### Identifying a crystal of suitable mean nearest-neighbour distance among crystals that contain tin

Among 12 crystals that contain tin, the aim is to find one whose mean nearest-neighbour distance equals 2.68 Å to within 0.03 Å. Candidates are calculated one after another with BEEF-vdW in VASP. The table below lists each candidate together with its mean atomic mass, which is known beforehand.

```
candidate,structure,mean atomic mass (u)
CdCu2SnSe4,I-42m,84.3
Cu2HgSnTeSeS2,Cm,89.6
Pd3Sn,Fm-3m,109.5
SnO2,rutile,50.2
RuSn2,I4/mcm,112.8
Hg2GeSnP4,I-4,89.6
ZnCuAgSnS4,I-4,60.5
Cu2ZnSnS4,I-42m,54.9
FeRu5Sn6,C2/m,106.1
CdCu2SnTe4,Aem2,108.6
ZrSnO4,Pmmn,45.7
Cu2AuPd6Sn3,Pmmm,109.9
```

The choice of candidates is guided by earlier results for crystals that contain tin, in which a higher mean atomic mass mostly coincides with a larger mean nearest-neighbour distance.

First, ZrSnO4 is calculated, giving a mean nearest-neighbour distance of 2.06 Å. This result is too low, so the next candidate has a higher mean atomic mass: FeRu5Sn6, with 106.1 u. It gives 2.70 Å. With this result the search for a crystal matching 2.68 Å is complete.